### A target effective hole mass sought within crystals of four elements

The aim is to identify, among 10 crystals of four elements, one whose effective hole mass equals 0.407 mₑ within 0.060 mₑ. Each candidate is calculated separately in GPAW using PBEsol. All structures used here were previously relaxed with PBE.

The table below shows the band gap of each candidate, as obtained in earlier calculations.

```
candidate           band gap (eV)
ZnCdSn2O4 (Pm)              0.634
AlGaInP3 (Imm2)             1.298
La2ScAl3O9 (Cmmm)           2.181
B6AsP2N3 (P31m)             0.453
YAlGa2N4 (Pm)               1.603
BaSrMg4Bi4 (P-3m1)          0.423
Ba2NaLiBi2 (P-62m)          0.394
MgPbSeS (R3m)               0.712
AlGaInP3 (P3m1)             0.968
BaTiSO2 (Pm)                1.663
```

Among crystals of four elements, earlier results indicate that a larger band gap mostly goes with a larger effective hole mass. The choice of candidates follows this trend.

Calculated first, Ba2NaLiBi2 gives an effective hole mass of 0.134 mₑ. With the value too low, ZnCdSn2O4 is chosen next for its larger band gap of 0.634 eV. The calculation returns 1.717 mₑ. From the last two results, a linear estimate suggests a band gap of about 0.435 eV. The nearest candidate still available is BaSrMg4Bi4, with a band gap of 0.423 eV. It returns 0.089 mₑ. A linear estimate from the two most recent results places the target near a band gap of 0.464 eV. The closest remaining candidate is B6AsP2N3 (0.453 eV), which yields 0.395 mₑ. With this result inside the tolerance, the crystal sought has been found after four runs.